### Finding the share of Ga replaced by Al at which Ga6SbAs3P2 (Cm) reaches a chosen maximum zone-centre vibration frequency

Calculations with GFN1-xTB in tblite are used to find out which share of Ga replaced by Al brings the maximum zone-centre vibration frequency of Ga6SbAs3P2 (Cm) to 413.67 cm⁻¹, to within 3.00 cm⁻¹. Only a fixed set of settings is available for the runs, namely 33.3, 50, 83.3 and 100 %.

At 83.3 %, the first calculation gives 406.46 cm⁻¹.

Because the result is too low and the direction is not yet known, a second run is made at 50 %. This gives 368.51 cm⁻¹.

Because the last step was in the wrong direction, 100 %, on the opposite side, is tried next. It gives 413.09 cm⁻¹.

This is within the tolerance of the target, so the search ends here.